**Picking a crystal by minimum direct gap among crystals with the zinc-blende structure**

Among 14 crystals with the zinc-blende structure, I looked for one with a minimum direct gap of 6.1 eV, give or take 0.1 eV. Each candidate was calculated separately with AM05 in Elk 10.4.9. Structural relaxation was done separately, with PBEsol, before any of these values were calculated.

The mean atomic mass is already known for every candidate:

| candidate | mean atomic mass (u) |
|---|---|
| CdTe | 120.00 |
| SiGe | 50.36 |
| CdS | 72.23 |
| SnC | 65.36 |
| BAs | 42.87 |
| CdSe | 95.69 |
| ZnO | 40.69 |
| ZnS | 48.72 |
| LiCl | 21.20 |
| AlAs | 50.95 |
| CuCl | 49.50 |
| ZnSe | 72.18 |
| HfC | 95.25 |
| AgCl | 71.66 |

The earlier results for crystals with the zinc-blende structure point to a trend: a higher mean atomic mass mostly goes along with a smaller minimum direct gap. That's what guides the choice here. The first candidate is AlAs, and its minimum direct gap comes out at 1.9 eV. That's below the target. Next is LiCl, whose mean atomic mass is lower at 21.20 u, and it gives 6.1 eV. It's within the tolerance, so this is the one. Total: two runs.